A wanted minimum direct gap within a set of films with (110) faces

The task is to find, among 10 films with (110) faces, one whose minimum direct gap is 3.5 eV to within 0.1 eV. Each candidate is calculated in turn with r2SCAN in the unnamed plane-wave code.

The table below lists the mean nearest-neighbour distance of each candidate, taken from earlier calculations.

| candidate | crystal structure | film | mean nearest-neighbour distance (Å) |
|---|---|---|---|
| MgO(110) | – | 10 Å, Mg at the surface | 2.046 |
| NbBiO4(110) | Cmc2_1 | 11.3 Å | 1.976 |
| YPO4(110) | I4_1/amd | 7.3 Å | 1.667 |
| AlN(110) | zinc blende | 9.3 Å | 1.841 |
| WSnO4(110) | I4_1md | 9.5 Å | 1.861 |
| Ba2YNbO6(110) | Fm-3m | 8.9 Å | 2.153 |
| SnSeS(110) | Imma | 5.4 Å | 2.521 |
| TaAgS3(110) | Cmcm | 13.0 Å | 2.447 |
| YPtSb(110) | half-Heusler | 4.6 Å | 2.678 |
| CdSiBi2(110) | I-42d | 9.2 Å | 2.717 |

For films with (110) faces, earlier results give a useful rule: the mean nearest-neighbour distance and the minimum direct gap mostly move in opposite directions, so a larger mean nearest-neighbour distance points to a smaller minimum direct gap. We let this guide the search. We start with MgO(110). Its minimum direct gap is 2.7 eV. That is too low, so we turn to a crystal with a smaller mean nearest-neighbour distance: WSnO4(110), with 1.861 Å. It gives 2.2 eV. The result for WSnO4(110) moved away from the target, against the rule of thumb. So mean nearest-neighbour distance is not all that counts, and we carry on with the search. We fell short, so next comes YPO4(110), whose mean nearest-neighbour distance of 1.667 Å is smaller. Its result is 5.3 eV. Fitting a straight line through the last two points, we aim for a mean nearest-neighbour distance of about 1.780 Å. That leads us to AlN(110) (1.841 Å), which gives 3.5 eV. That is within the tolerance, so this crystal is the one we wanted.